### Finding a target longitudinal speed of sound among crystals that contain indium

Calculations with SevenNet-0 in SevenNet are used to identify which of 15 crystals that contain indium has a longitudinal speed of sound of 4.90 km/s, to within 0.20 km/s. They are done one candidate at a time. Earlier calculations give the mean nearest-neighbour distance for each candidate, as shown below.

| candidate | mean nearest-neighbour distance (Å) |
|---|---|
| AlGaIn2S6 (P-6m2) | 2.4598 |
| TaNbIn2O8 (P2) | 1.9806 |
| Lu3InS4 (Pm-3m) | 2.7356 |
| In6Sb2AsP3 (Pm) | 2.6377 |
| InNiCuAg (Pmmm) | 2.7205 |
| AlInAsP (P3m1) | 2.4940 |
| In2BiAs (P-4m2) | 2.7787 |
| YInO3 (R32) | 2.2058 |
| Sc2GaInO6 (Cm) | 1.9653 |
| Sc3Al2InN6 (Cm) | 2.1419 |
| InAs (zinc blende) | 2.6807 |
| ScInSi2O7 (C2/c) | 1.7280 |
| AlGaInP3 (P3m1) | 2.4142 |
| AlIn3Au2Sb6 (C222) | 2.7556 |
| InP (wurtzite) | 2.5741 |

Earlier results for crystals that contain indium show that those with a larger mean nearest-neighbour distance mostly have a lower longitudinal speed of sound. This guides the choice of the next candidate.

For Sc3Al2InN6, taken first, the result is 8.54 km/s. The result exceeds the target. The next candidate therefore has a larger mean nearest-neighbour distance: In2BiAs (2.7787 Å), which gives 2.79 km/s. According to a straight line through the last two points, the target lies at a mean nearest-neighbour distance of about 2.5450 Å. The remaining candidate closest to this is InP (2.5741 Å), giving 4.58 km/s. A linear estimate from the last two results suggests a mean nearest-neighbour distance of about 2.5375 Å. The closest remaining candidate is AlInAsP, at 2.4940 Å, which yields 4.92 km/s. Since this is within the tolerance, this crystal is the one that was looked for.